Target: an ionisation energy of 5.135 eV, within 0.100 eV. Candidates: 12 films with (010) faces. Method: PBEsol in GPAW, one candidate per run. Previous calculations provide the following band gap for the candidates.

```
candidate         crystal structure              film  band gap (eV)
SrCaH4(010)                  Pmc2_1            13.9 Å           2.77
Zn2Cd2TeSe3(010)                 Cm             6.3 Å           1.80
Si5Ge(010)                     Imm2  11.6 Å, H-capped           0.84
SrSO3(010)                   P2_1/m            13.1 Å           3.84
Ag2Te(010)                   P2_1/c             6.6 Å           0.47
BaCl2(010)                     Pnma             7.0 Å           5.17
HfPt2TeSe5(010)                  Cm             3.8 Å           0.52
ZrHfO4(010)                    Pmmn             8.9 Å           3.06
Ge3SnTe4(010)                    Cm            10.6 Å           0.38
AlInAsP(010)                     Pm            18.4 Å           0.91
BaTiAg2Se4(010)                I222            11.2 Å           0.68
SrF2(010)                      Pnma             3.8 Å           6.93
```

Among films with (010) faces, a larger band gap has mostly gone with a higher ionisation energy in earlier results. The search uses this as a guide. The calculation for Ag2Te(010) comes first and yields 4.848 eV. Below target, so the next candidate is Si5Ge(010), with a larger band gap of 0.84 eV. It gives 4.546 eV. Si5Ge(010) moved the value away from the target. The band gap is therefore not the only factor, and the search continues. Since the value is below the target, the search moves to a larger band gap. Zn2Cd2TeSe3(010), at 1.80 eV, yields 5.628 eV. A straight line through the last two results puts the target at a band gap of about 1.36 eV. Of the remaining candidates, AlInAsP(010) comes nearest (0.91 eV) and gives 5.220 eV. This matches 5.135 eV within the tolerance. The search ends here.